## The formation energy of crystals that contain calcium and the search for a match

Which of 12 crystals that contain calcium has a formation energy of -3.0360 eV/atom, within 0.1000 eV/atom? We calculate the formation energy for one candidate at a time, with PBE in GPAW.

Past calculations have worked out the volume per atom for each of these crystals. The table below collects them.

```
candidate	structure	volume per atom (Å³)
CaPdSO	Pmmm	17.8
CaHfTa2O8	P2	12.7
CaCu2PbSe4	P4/mmm	24.0
CaF2	fluorite	14.0
SrCaGe	Pnma	31.1
CaZrTe3	P6_3/mmc	32.7
Ca4Cd4As3PCl4	P-6m2	28.9
Ca4Li2PbBi	R-3m	29.1
SrCaZrTiO6	F-43m	13.1
CaCdSeS	Pmm2	30.5
CaNb2Sn3O9	P-3m1	15.3
Ca2ZrTiO6	Amm2	13.8
```

Earlier results give a useful hint, at least for crystals that contain calcium. The volumes per atom and formation energies mostly move together. So a candidate with a larger volume per atom likely has a higher formation energy. The first candidate is CaZrTe3. Its formation energy comes out at -0.8536 eV/atom. The result is above the target. We turn to a crystal with a smaller volume per atom: CaPdSO, at 17.8 Å³. Its result is -1.1248 eV/atom. To bring the value down, we need a smaller volume per atom. SrCaZrTiO6 has 13.1 Å³ and gives -3.1414 eV/atom. Draw a straight line through the last two points. It reaches the target at a volume per atom of roughly 13.3 Å³. Ca2ZrTiO6, at 13.8 Å³, is the closest match left. It gives -3.1313 eV/atom. The result is within the tolerance of the target value. This crystal is the answer.